Locating the biaxial strain in the (001) plane at which ZnS (zinc blende) reaches a target minimum direct gap

Using GPAW 26.7.0 with PBEsol, we locate the biaxial strain in the (001) plane at which ZnS (zinc blende) reaches a minimum direct gap of 1.951 eV to within 0.007 eV. The available settings are limited to -0.8, 0, +0.8 and +1.6 %.

A first run at 0 % gives a value of 2.087 eV. Since one run alone does not reveal the direction and the value is too high, we try -0.8 % next and obtain 2.091 eV. Reversing direction, we calculate at +0.8 % and find 2.018 eV. From a straight line through the two most recent runs, the target lies at roughly +2.27 %. At +1.6 %, the closest available setting, we find 1.953 eV. The result meets the target of 1.951 eV within the tolerance, so the search stops after four runs.